This entry seeks, among 12 films that contain aluminium, one with an ionisation energy of 5.080 eV, within 0.050 eV. The ionisation energy is calculated for one candidate at a time with r2SCAN in VASP. Each candidate's band gap, taken from earlier calculations, is shown in the following table.

```
candidate	crystal structure	film	band gap (eV)
Al2InN3(110)	Cmc2_1	9.8 Å	2.0
AlInO3(10-10)	P6_3/mmc	8.5 Å	1.9
AlGa4P5(100)	Imm2	3.9 Å	2.3
LaAlO3(11-20)	R-3c	8.0 Å	4.3
AlGaIn4N6(010)	Cm	10.2 Å	1.0
SrAl2GaAs(11-20)	P3m1	8.5 Å	0.3
AlB2N3(010)	Cc	12.1 Å	3.0
Al2Ge2O7(001)	C2/c	4.6 Å	4.0
Al2In3As5(11-20)	R3m	6.3 Å	0.7
Al2InSb2As(010)	Cm	4.4 Å	1.7
AlSb(110)	zinc blende	6.6 Å	0.3
Al2GaInN4(100)	I-4	11.3 Å	0.6
```

Among films that contain aluminium, a larger band gap has mostly gone with a higher ionisation energy in earlier results, and the search uses this to choose.

Starting with Al2Ge2O7(001) gives 6.855 eV. Since the result exceeds the target, AlGaIn4N6(010) follows, its band gap being smaller at 1.0 eV. The result is 5.280 eV. A straight line through the last two results puts the target at a band gap of about 0.6 eV. Of the remaining candidates, Al2GaInN4(100) comes nearest (0.6 eV) and gives 5.049 eV. This is the crystal the search was looking for, found after three runs.